Here there are 16 crystals that contain copper, and the goal is the one whose maximum zone-centre phonon frequency without LO shift comes to 361.41 cm⁻¹, within 10.00 cm⁻¹. Each candidate is calculated separately with PET-OMAD-S, using UPET 0.3.1. Earlier calculations provide the mean nearest-neighbour distance for all of the candidates, collected in this table:

```
candidate	structure	mean nearest-neighbour distance (Å)
Ti3Ta3Cu2Ru4	P-3m1	2.63
NiCuSb2	P-3m1	2.57
Nb3Cu2TeS6	Amm2	2.37
SrCuP	P6_3/mmc	2.61
CuSe2	Pa-3	2.42
Cu6SnSb	Pmm2	2.60
Sc2InCuO4	P-6m2	2.02
Al3Cu	R-3m	2.64
ZrCuAgHgS4	I-4	2.35
AlGaCu	Pmmm	2.49
Al4CuIr	R-3m	2.51
AlCu2IN2	I-4m2	2.13
LuTlCu2	Heusler	2.82
Al3Cu	Cu3Au type	2.75
TiCu2HgTe4	I-42m	2.60
CuAgHgSnS4	I-4	2.35
```

So, going by earlier results for crystals that contain copper, a larger mean nearest-neighbour distance mostly means a lower maximum zone-centre phonon frequency without LO shift, and that is how the candidate is chosen.

We start with AlCu2IN2, and its maximum zone-centre phonon frequency without LO shift comes out as 543.45 cm⁻¹.

We're above the target, so we pick CuSe2, whose mean nearest-neighbour distance of 2.42 Å is larger. That gives 243.22 cm⁻¹.

We're below the target, so we pick ZrCuAgHgS4, whose mean nearest-neighbour distance of 2.35 Å is smaller. That gives 360.94 cm⁻¹.

This is the one we wanted, and the search ends after three runs.